**Selecting from iodine-doped crystals by substitution energy**

The task is to find, among 10 iodine-doped crystals, a crystal whose substitution energy is −0.6 eV to within 0.1 eV. Candidates are computed one by one with SevenNet-l3i5+D3(BJ) in SevenNet. The distance to the site's neighbours of each candidate is known from earlier calculations and is listed below.

```
candidate   crystal structure                                                               defect  mean distance to neighbours (Å)
FeSe2                    Pnnm                                            I-doped, cell of 24 atoms                           2.5400
Mo2Se3S                  P3m1                                            I-doped, cell of 36 atoms                           2.7033
BaGa4Se7                   Pc                                            I-doped, cell of 24 atoms                           2.7736
HfTiCl8                    P2                                            I-doped, cell of 30 atoms                           2.8471
GaSe                 P6_3/mmc  I-doped, +2.4% biaxial strain in the (0001) plane, cell of 32 atoms                           2.7916
PtSn3Se2S6                 Cm                                            I-doped, cell of 24 atoms                           2.9449
W3MoTe2Se6               Pmm2                                            I-doped, cell of 24 atoms                           2.7140
Se                     P3_221                                            I-doped, cell of 27 atoms                           3.0071
Hf2Se3S                  P3m1                                            I-doped, cell of 24 atoms                           2.9283
BiSbTeSe2                   –                                     I-doped, sheet, cell of 35 atoms                           3.2889
```

For iodine-doped crystals, previous results suggest that the substitution energy is mostly lower where the distance to the site's neighbours is larger. The choice is guided by this.

We start with I-doped FeSe2, whose substitution energy comes out as 0.8 eV. Too high. The next candidate, I-doped Se, has a larger distance to the site's neighbours (3.0071 Å) and gives −0.3 eV. To bring the value down, we pick I-doped BiSbTeSe2, whose distance to the site's neighbours of 3.2889 Å is larger. This yields −0.6 eV. Since the result lies within the tolerance, this is the crystal sought and no further candidates need checking.